**Finding the biaxial strain in the (001) plane at which ScTaO4 (P2_1/c) reaches a target volume per atom**

The question addressed here is which biaxial strain in the (001) plane brings the volume per atom of ScTaO4 (P2_1/c) to 11.85 Å³, to within 0.02 Å³, and it is answered by a series of PET-OMat-S calculations with UPET. Within the present set of calculations, the setting can take only the values -3.6, -2.4, -1.2 and 0 %, and values in between are not accessible.

We begin at 0 %, where the calculation yields 11.99 Å³. As the current result is too high and stretching a crystal usually gives it more volume, the search continues on the side this indicates, with −2.4 %. That run gives 11.70 Å³. From a straight line through the last two points, the target should lie at about −1.2 %. The closest setting that can be used is −1.2 %, which yields 11.84 Å³. Since this falls inside the tolerance, the search ends, after three runs in total.